On the strain along [111] under uniaxial stress at which Li3Sb (Fm-3m) attains a set volume per atom

Target: a volume per atom of 17.84 Å³ for Li3Sb (Fm-3m), within 0.02 Å³, reached by adjusting the strain along [111] under uniaxial stress. Each run is an r2SCAN calculation in GPAW. Calculations are possible at -1, -0.5, 0, +0.5 and +1 % and at no other setting.

The search begins at 0 %, which gives 17.66 Å³. The value so far is too low. Since stretching a crystal usually gives it more volume, +0.5 % was run next. It gave 17.75 Å³. The last two runs, joined by a straight line, point to about +1.00 %. At +1 %, the nearest available, 17.83 Å³ is obtained. At +1 %, 17.83 Å³ is obtained, which meets the target of 17.84 Å³. This took three runs in all.